Which of 11 crystals that contain nitrogen has an effective hole mass of 0.796 mₑ, within 0.040 mₑ? The effective hole mass is calculated with AM05 in VASP, one candidate at a time. These calculations start from structures relaxed beforehand with PBEsol. The table below gives the band gap of every candidate. These values come from earlier calculations.

```json
[
  {"candidate": "Si5GeN8 (Pm)", "band gap (eV)": 3.981},
  {"candidate": "MgZnSi2N4 (Pc)", "band gap (eV)": 3.583},
  {"candidate": "ZrHfSiN4 (I2_12_12_1)", "band gap (eV)": 1.360},
  {"candidate": "HgN2 (C2/m)", "band gap (eV)": 0.702},
  {"candidate": "ScAl2GaN4 (P3m1)", "band gap (eV)": 2.880},
  {"candidate": "ScAl2N3 (P3m1)", "band gap (eV)": 2.963},
  {"candidate": "ScGaIn2N4 (R-3m)", "band gap (eV)": 1.173},
  {"candidate": "Al2GaBN4 (P3m1)", "band gap (eV)": 3.305},
  {"candidate": "Al2BN3 (P6_3mc)", "band gap (eV)": 4.257},
  {"candidate": "Mg2Ge2N3Cl3 (R3)", "band gap (eV)": 1.907},
  {"candidate": "Sc4InN5 (I4/m)", "band gap (eV)": 0.890}
]
```

In earlier results for crystals that contain nitrogen, the band gap and the effective hole mass mostly rise together. A larger band gap thus points to a larger effective hole mass. This guides the choice.

The search begins with ScGaIn2N4, which gives an effective hole mass of 0.451 mₑ.

The result is too low. We turn to a larger band gap and choose ScAl2GaN4 (2.880 eV). It yields 0.793 mₑ.

This is the crystal that was sought.